The aim here is to find at which strain along [001] under uniaxial stress the density of MoP2 (C2/m) comes to 6.00 g/cm³, within 0.01 g/cm³. I answer this with r2SCAN+SOC calculations in the unnamed plane-wave code. Calculations can be carried out only at the following settings: -2.4, -1.2, 0, +1.2 and +2.4 %.

The first run, at 0 %, gave 5.97 g/cm³.

It is known that stretching a crystal usually lowers its density. As my value so far was too low, I moved to −1.2 %, where the calculation gave 6.00 g/cm³.

This lies within the tolerance around the target of 6.00 g/cm³, so I ended the search after two runs.